Which share of Rb replaced by Cs gives RbBr (rock salt) a mean nearest-neighbour distance of 3.498 Å, within 0.009 Å, is the question here, and calculations with PBEsol in VASP 6.6.1 settle it. We restrict the runs to 0, 25, 50, 75 and 100 %, and no intermediate settings are computed.

A first run at 50 % returns 3.523 Å. This is too high, and a single run does not show which way to go, so a second run follows at 75 %. It gives 3.564 Å. A straight line through the last two runs reaches the target at about 35 %. The nearest available setting is 25 %, and it gives 3.477 Å. The target of 3.498 Å falls between the results for 25 % and 50 %, and no setting lies between these two. Neither result is within the tolerance. The best available choice is 25 %, with 3.477 Å, while a straight line between the two results reaches the target at about 36 %.